## Which of the crystals of space group R-3m that contain nitrogen had the wanted minimum optical phonon frequency

We looked among 9 crystals of space group R-3m that contain nitrogen for one whose minimum optical phonon frequency came to 88.4 cm⁻¹, within 4.0 cm⁻¹, calculating one candidate after another with r2SCAN in the unnamed plane-wave code. Earlier calculations had already given the mean nearest-neighbour distance of each candidate, as listed below.

<table>
<tr><th>candidate</th><th>mean nearest-neighbour distance (Å)</th></tr>
<tr><td>Al2PN</td><td>2.222</td></tr>
<tr><td>Y2ScGaN4</td><td>2.289</td></tr>
<tr><td>Y2ScInN4</td><td>2.352</td></tr>
<tr><td>Y3InN4</td><td>2.410</td></tr>
<tr><td>ScVN2</td><td>2.113</td></tr>
<tr><td>Sc4GaN5</td><td>2.215</td></tr>
<tr><td>Si5PbN8</td><td>1.855</td></tr>
<tr><td>ScGaN2</td><td>2.166</td></tr>
<tr><td>Sc3In2N5</td><td>2.265</td></tr>
</table>

The choice of candidates drew on a pattern seen earlier in crystals of space group R-3m that contain nitrogen: where the mean nearest-neighbour distance was larger, the minimum optical phonon frequency was mostly lower.

Si5PbN8 was calculated first. Its minimum optical phonon frequency came to 127.5 cm⁻¹.

Too high, and the search moved to a larger mean nearest-neighbour distance, choosing ScVN2 (2.113 Å), which gave 205.7 cm⁻¹.

The value for ScVN2 ended up further from the target, so the mean nearest-neighbour distance evidently did not settle everything. The search proceeded. With the result too high, the next pick was Y3InN4, whose mean nearest-neighbour distance was larger at 2.410 Å. It gave 86.8 cm⁻¹.

This crystal met the target, and the search ended there.